One candidate at a time, r2SCAN calculations in VASP 6.6.1 are used to find which of 11 films with (001) faces reaches an ionisation energy of 5.876 eV, to within 0.200 eV. Values of mean nearest-neighbour distance for the candidates are known from earlier calculations and are given in the following table.

| candidate | crystal structure | film | mean nearest-neighbour distance (Å) |
|---|---|---|---|
| ZnF2(001) | rutile | 6.3 Å | 1.92 |
| Al2Ge2O7(001) | C2/c | 13.7 Å | 1.74 |
| KTcO4(001) | I4_1/a | 12.6 Å | 1.89 |
| Ag2Te(001) | P2_1/c | 15.2 Å | 2.81 |
| SrS(001) | rock salt | 9.0 Å | 2.99 |
| AgReO4(001) | I4_1/a | 8.5 Å | 1.87 |
| BaBr2(001) | Pnma | 9.9 Å | 3.22 |
| NbAlO4(001) | C2/m | 6.2 Å | 1.86 |
| SnTe(001) | rock salt | 6.3 Å | 2.90 |
| ScGaO3(001) | Pnma | 10.0 Å | 1.98 |
| PtSnSe(001) | P2_13 | 9.5 Å | 2.50 |

For films with (001) faces, a larger mean nearest-neighbour distance has mostly been found together with a lower ionisation energy in earlier results. The next candidate was selected on this basis. The first candidate is NbAlO4(001). Its ionisation energy comes out as 7.120 eV. Since the result is too high, PtSnSe(001) follows, its mean nearest-neighbour distance being larger at 2.50 Å. It gives 5.250 eV. Below target, hence a candidate with a smaller mean nearest-neighbour distance: ScGaO3(001) (mean nearest-neighbour distance 1.98 Å) gives 6.644 eV. No untried candidate lies between 1.98 Å and 2.50 Å in mean nearest-neighbour distance, which is the range indicated for the wanted crystal by the results and the search rule. The search was therefore stopped after three runs. Closest value recorded: 5.250 eV, for PtSnSe(001).